The search concerned LaYAl2O6 (Imm2): at which pressure would its volume per atom be 10.10 Å³, within 0.03 Å³? It was carried out with r2SCAN in VASP. Only the settings 0, 3, 6, 9 and 12 GPa were open to calculation.

At 0 GPa, the first calculation yielded 10.54 Å³.

Because pressure lowers the volume per atom, and the value up to this point was too high, 6 GPa was taken as the next setting. It yielded 10.25 Å³.

A straight line through the last two runs reached the target at about 9.1 GPa. The nearest available setting was 9 GPa, which gave 10.12 Å³.

With this value inside the tolerance, the search was complete after three runs.